**A search of crystals of space group I4/mmm for a specified formation energy**

We sought, among 12 crystals of space group I4/mmm, a crystal with a formation energy of -0.468 eV/atom to within 0.100 eV/atom. Candidates were calculated one after another with PBE using Quantum ESPRESSO.

The following table gives the mean nearest-neighbour distance of the candidates, taken from earlier calculations.

| candidate | mean nearest-neighbour distance (Å) |
|---|---|
| Ti2Zn | 2.82 |
| Ti3Bi4O12 | 2.05 |
| AsP4 | 2.31 |
| LaNi2Si2 | 2.52 |
| LiAu2Sb2 | 2.95 |
| YNi2B2C | 1.86 |
| Co3Ni2Si10 | 2.32 |
| TiMo2 | 2.70 |
| K2NiF4 | 2.21 |
| AgW4 | 2.72 |
| Y2Sc2InN5 | 2.28 |
| PdIr2 | 2.69 |

The choice of candidates was guided by earlier results for crystals of space group I4/mmm, in which a larger mean nearest-neighbour distance mostly goes with a higher formation energy. We began with AsP4, for which the formation energy is 0.384 eV/atom. The value lies above the target. The next candidate, YNi2B2C, has a smaller mean nearest-neighbour distance of 1.86 Å and gives -0.537 eV/atom. As this value matches the target within the tolerance, the search ends with this crystal, after two runs in total.